### Workflow record: effective electron mass of MgH2 (Pbcn) controlled by biaxial strain in the (001) plane

For MgH2 (Pbcn), the biaxial strain in the (001) plane was sought at which the effective electron mass equalled 0.541 mₑ to within 0.002 mₑ. The runs used TPSS in Quantum ESPRESSO. These calculations started from structures that had already been relaxed with PBE. Runs were possible only at the following settings: -2, -1, 0 and +2 %.

The first run, at -1 %, gave 0.545 mₑ. Being too high, the first result alone did not indicate which way to move. A second run at 0 % gave 0.540 mₑ. The result lay close enough to the target of 0.541 mₑ, so the search stopped here.